**Basal-plane product of resistivity and mean free path of LiAl (Fd-3m) tuned by strain along [111] under uniaxial stress**

The question was at which strain along [111] under uniaxial stress the basal-plane product of resistivity and mean free path of LiAl (Fd-3m) came to 25.824 ×10⁻¹⁶ Ω m², within 0.800 ×10⁻¹⁶ Ω m². This was answered by PBEsol calculations in the unnamed plane-wave code. Settings available for the runs: -3, -1.5, +1.5 and +3 %. Nothing in between could be run.

The series began at +3 %, with a result of 40.985 ×10⁻¹⁶ Ω m². The first run had used a setting at one end of the range, and its result was too high. Only settings on one side were left, so -1.5 % came next. It gave 28.933 ×10⁻¹⁶ Ω m².

Fitting a straight line to the last two runs gave about -2.7 %. The closest setting on hand, -3 %, was run next and gave 25.755 ×10⁻¹⁶ Ω m². This result was close enough to the target of 25.824 ×10⁻¹⁶ Ω m², within the tolerance, and the search was finished.